We want the mean nearest-neighbour distance of Si3Ge4Sn3C2 (Pmm2) at 2.3098 Å, within 0.0010 Å, and need the biaxial strain in the (100) plane that gets us there. Method: PBEsol, program: GPAW 26.7.0. The available settings are limited to -2, -1, 0, +1 and +2 %, and the answer must be sought among these.

Run 1 at 0 % gives 2.3019 Å. +2 % is the next setting to try, since the current value is too low and stretching a crystal usually moves its atoms apart. It comes out at 2.3100 Å. This falls within the tolerance of the target, and the search ends after two runs. Interpolated between runs, exactly 2.3098 Å would come at roughly +1.95 %.